**Finding a crystal with a given effective hole mass among crystals that contain zinc**

The question is which of 10 crystals that contain zinc has an effective hole mass of 3.697 mₑ within 0.100 mₑ. To answer it, we calculate the effective hole mass with PBE in VASP, taking the candidates one by one. Each candidate's band gap is already available from earlier calculations, and the table below sets these values out.

| candidate | structure | band gap (eV) |
|---|---|---|
| MnZnCd2S4 | Cm | 0.8 |
| MnZn4S5 | P6_3mc | 0.5 |
| Mg2ZnCdS4 | Cm | 2.2 |
| Mg5ZnSi2O10 | C2/m | 3.1 |
| Ba2ZnHgO4 | P2 | 1.6 |
| Zn7HgSeS7 | Pm | 1.2 |
| Zn4CdS5 | I-4m2 | 1.7 |
| Zn6CdO7 | Imm2 | 0.4 |
| Li2ZnGe2O6 | P2 | 2.8 |
| ZnAl4CdO8 | F-43m | 3.1 |

For crystals that contain zinc, earlier results suggest that the band gap and the effective hole mass tend to rise together: a larger band gap mostly comes with a larger effective hole mass. This helps us choose among the candidates.

Our first choice is Zn7HgSeS7, for which we obtain 0.401 mₑ. Since the value is too low, the search turns to a larger band gap, choosing Mg5ZnSi2O10 (3.1 eV). It gives 3.663 mₑ. Since this is within the tolerance of the target, this crystal is the one we were looking for.